The question was at which biaxial strain in the (10-10) plane the density of states near the Fermi level of Co4AgRh (P-6) reaches 0.83 states/eV per atom, within 0.01 states/eV per atom. I answered it with PBE calculations in GPAW 26.7.0. For the setting itself, the options are limited to 0, +1.5, +3 and +4.5 %.

At 0 %, the first result was 0.81 states/eV per atom. After the first result came back too low at an end of the range, the search could only go one way. +3 % was next in line and returned 0.91 states/eV per atom. The results at 0 % and +3 % bracket the target, so +1.5 % came next. That gave 0.86 states/eV per atom. Neither of the adjacent settings 0 % and +1.5 % gets within the tolerance, although 0.83 states/eV per atom lies between what they give. The best of them is 0 %, with 0.81 states/eV per atom. By linear interpolation the target would be reached at about +0.6 %, which is not one of the available settings.

In case it helps, the table below has each of these runs, in the order they were made.

```
strain (%)  DOS within 0.2 eV of the Fermi level (states/eV per atom)
0                                                                0.81
3                                                                0.91
1.5                                                              0.86
```